## Picking out one of the crystals of space group Cm by its minimum direct gap

We are looking for a crystal among 11 crystals of space group Cm whose minimum direct gap is 4.773 eV to within 0.060 eV. The minimum direct gap is calculated for one candidate after another, using r2SCAN in the unnamed plane-wave code. Earlier calculations already give the formation energy of each candidate, as listed in the following table.

| candidate | formation energy (eV/atom) |
|---|---|
| SiGe11 | 0.007 |
| AlGa3AsP3 | -0.556 |
| ZrHfGe2O8 | -2.690 |
| Ga2In2Te5S | -0.453 |
| In5BP6 | -0.261 |
| GaInN2 | -0.316 |
| HgCdTe2 | -0.380 |
| Al5BP6 | -0.604 |
| Li3AlGa2Se3S3 | -1.056 |
| SiGeSn | 0.079 |
| Ga5BP6 | -0.439 |

Earlier results for crystals of space group Cm show that those with a higher formation energy mostly have a smaller minimum direct gap. We used this to guide our choice of candidates.

The calculation for GaInN2, the first candidate, gives 0.814 eV.

This is too low, so we next take a crystal with a lower formation energy: ZrHfGe2O8, whose formation energy is -2.690 eV/atom. It gives 4.740 eV.

This crystal is therefore the one we set out to find, with 4.773 eV as the target, and no further candidates needed checking.